## Locating the pressure at which SrCl2 (fluorite) reaches the wanted width of the top valence band

This search fixes the pressure for which SrCl2 (fluorite) reaches a width of the top valence band of 1.21 eV, give or take 0.02 eV. Calculations: PBE, the unnamed code. We can run the calculations only at -2, -1, 0, 0.3, 0.7, 3, 5, 7.5 and 10 GPa.

We start at 0 GPa and get 1.01 eV. Too low so far, and the direction is unclear from a single run. We add a run at 3 GPa: 1.11 eV.

From the last two runs a straight line gives roughly 6.00 GPa. We take 5 GPa as the nearest setting. Result: 1.16 eV. A straight line through the last two runs reaches the target at about 7.00 GPa. The nearest available setting is 7.5 GPa, and it gives 1.22 eV. The value is close enough to 1.21 eV, so the search closes after four runs.